At which share of Al replaced by B does the maximum zone-centre vibration frequency of InAlN2 (P3m1) come to 1036.87 cm⁻¹, within 20.00 cm⁻¹? This question is answered here with PBE calculations in VASP. Only the settings 0, 33.3, 66.7 and 100 % were available for the runs.

The search begins at 0 %, where the result is 690.90 cm⁻¹. A value below the target was obtained in the first run, which used a setting at one end of the range. The search is therefore continued on the one remaining side, with 66.7 %. The result is 1023.50 cm⁻¹. This meets the target of 1036.87 cm⁻¹ within the tolerance, which brought the search to an end.